## Adjusting share of Ga replaced by La to set the mean nearest-neighbour distance of GaAgO2 (R-3m)

The aim was a mean nearest-neighbour distance of 2.08 Å for GaAgO2 (R-3m), with a tolerance of 0.01 Å, reached by varying the share of Ga replaced by La. All runs were done in the unnamed code at the PBEsol level. Runs were available for 0, 33.3, 66.7 and 100 %, and only for these.

The first run, at 100 %, gave 2.12 Å.

The first run used a setting at one end of the range and gave a value that was too high. The search therefore moved to the only side left and tried 33.3 %, which gave 2.06 Å.

Taking a straight line through the previous two runs, the target lay at about 56 %. 66.7 % was the nearest setting available and gave 2.09 Å.

This lay close enough to 2.08 Å, and the search was ended after three runs.

All runs are collected in the table below, in the sequence in which they were performed.

| share replaced (%) | mean nearest-neighbour distance (Å) |
|---|---|
| 100 | 2.12 |
| 33.3 | 2.06 |
| 66.7 | 2.09 |